Tuning the band gap of GaAlN2 (P4/mmm) by varying the strain along [001] under uniaxial stress

A value of the strain along [001] under uniaxial stress is looked for at which the band gap of GaAlN2 (P4/mmm) lies within 0.008 eV of 1.173 eV. The calculations are done in GPAW with LDA. For this question, the settings at which runs can be carried out are -3, -2, -1 and 0 %, and no others.

The first run is made at 0 %, and a value of 1.080 eV is obtained. The first run was made at an end of the range, and the value obtained was too low. Only the settings on one side therefore remain, so -1 % is tried next. It gives 1.123 eV. From the last two runs, a straight line gives about -2.2 % for the target. The closest available setting, -2 %, is chosen, and 1.173 eV is found. This is within the tolerance, so the search is complete.